Finding the biaxial strain in the (001) plane that gives Sn5SeS4 (Immm) a wanted density

At which biaxial strain in the (001) plane does Sn5SeS4 (Immm) have a density of 5.27 g/cm³, within 0.01 g/cm³? To find out, we run PBE calculations in VASP at several settings. Here the available settings are -2, -1, 0, +1 and +2 %, and results exist for no others.

The first run, at 0 %, gives 5.20 g/cm³. As the value we have is too low, we use the fact that stretching a crystal usually lowers its density to decide where to go next. This points to −1 %, for which the calculation gives 5.27 g/cm³. Since this lies within the tolerance of the target value, we stop here, having made two runs in total.